The aim is to find, among 10 crystals of space group Pm-3m, one with an elastic constant C11 of 229.4 GPa to within 9.0 GPa. Each candidate is calculated in turn with CHGNet 0.3.0 in the chgnet package. Earlier calculations give the volume per atom of each candidate:

```
candidate  volume per atom (Å³)
HfRh3B                    14.07
Sr3BiP                    38.31
Mg3ZnO4                    9.78
Sr3BiAs                   39.56
S                         16.83
Sr3BiN                    28.99
CeRh3B                    15.28
Ba3PbO                    34.21
Te                        32.56
NdRh3B                    15.51
```

For crystals of space group Pm-3m, earlier results link a larger volume per atom to a lower elastic constant C11 in most cases. Candidates are picked with this in mind. First, Te: the result is 44.3 GPa. Too low. The next choice is HfRh3B, whose volume per atom of 14.07 Å³ is smaller, and its result is 311.9 GPa. From the last two results, a linear estimate points to a volume per atom of roughly 19.77 Å³. Among those left, S is closest with 16.83 Å³. It returns 88.6 GPa. A linear estimate from the last two results gives a volume per atom of about 15.09 Å³. The closest remaining candidate is CeRh3B, at 15.28 Å³, which yields 271.2 GPa. The result exceeds the target. We move to a larger volume per atom and take NdRh3B (15.51 Å³), which yields 228.7 GPa. This crystal falls within the tolerance and is therefore the match. The search took five runs.